The aim is to find the biaxial strain in the (0001) plane that gives GaInSb2 (P3m1) a mean nearest-neighbour distance of 2.6880 Å, within 0.0020 Å. This is worked out with a series of calculations using PBEsol in VASP 6.6.1. Results can be obtained for -2, -1, 0, +1 and +2 % and nothing in between.

At 0 %, the first calculation comes out at 2.6982 Å. Physics gives a clear hint here, since stretching a crystal usually moves its atoms apart. As the value so far is too high, the next step is -2 %, which yields 2.6777 Å.

The linear estimate from the last two runs is about -1.0 %. The nearest setting to that is -1 %, and the run there gives 2.6879 Å. This is close enough to the target of 2.6880 Å, and the search stops.

Here is the full list of runs, set out in the order in which they were made.

| strain (%) | mean nearest-neighbour distance (Å) |
|---|---|
| 0 | 2.6982 |
| -2 | 2.6777 |
| -1 | 2.6879 |